Using Quantum ESPRESSO with PBE, we search for the pressure giving Sr2Zr2P3Cl3 (Amm2) a lattice parameter a of 6.1180 Å, within 0.0040 Å. Only the settings 0, 0.5, 1 and 2 GPa are available for runs.

A first run at 0 GPa returns 6.1637 Å. It is known that pressure usually shortens the lattice parameters. As the current value is too high, the search moves to 1 GPa and obtains 6.1169 Å. That is close enough to the target of 6.1180 Å, and the search stops here.